For ReWO6 (P4/mmm), the pressure is varied until the lattice parameter a is 3.755 Å within 0.002 Å. All runs use PET-MAD-S 1.6 in UPET. The available settings are limited to 0, 2.5, 5, 7.5 and 10 GPa.

At 0 GPa the result is 3.768 Å. So far the result is too high, and because pressure usually shortens the lattice parameters, the search moves to 2.5 GPa: 3.756 Å. This meets the target within the tolerance. The search ends after two runs.